Selecting from films with (11-20) faces that contain selenium by electron affinity

The task: find one of 11 films with (11-20) faces that contain selenium whose electron affinity is 3.48 eV, within 0.04 eV. We calculate candidates one by one with LDA in SIESTA 5.4.2.

For each candidate, earlier calculations provide the band gap. We list these values below.

```
candidate,crystal structure,film,band gap (eV)
Cd2TeSe(11-20),P3m1,8.9 Å,1.6
ZnSe(11-20),wurtzite,6.0 Å,2.6
Zn2CdSe3(11-20),P3m1,4.0 Å,2.5
Pb2TeSe(11-20),R-3m,8.9 Å,0.9
MgZnSeS(11-20),P3m1,16.1 Å,2.4
MgPbTeSe(11-20),R3m,6.4 Å,0.4
CdHgSeS(11-20),P3m1,8.5 Å,1.4
GeSnTeSe(11-20),R3m,8.3 Å,0.7
Zn2SeS(11-20),R3m,4.0 Å,3.0
CaPbTeSe(11-20),–,"9 Å, Se at the surface",1.5
ZnHgTeSe(11-20),P3m1,4.3 Å,2.5
```

Earlier results for films with (11-20) faces that contain selenium show that those with a larger band gap mostly have a smaller electron affinity. We use this to guide the choice.

We start with MgZnSeS(11-20). The result is 3.67 eV. The result lies above the target. The next candidate needs a larger band gap. We take ZnSe(11-20) (2.6 eV) and get 3.48 eV. This is within the tolerance of the target, and the search stops after two runs.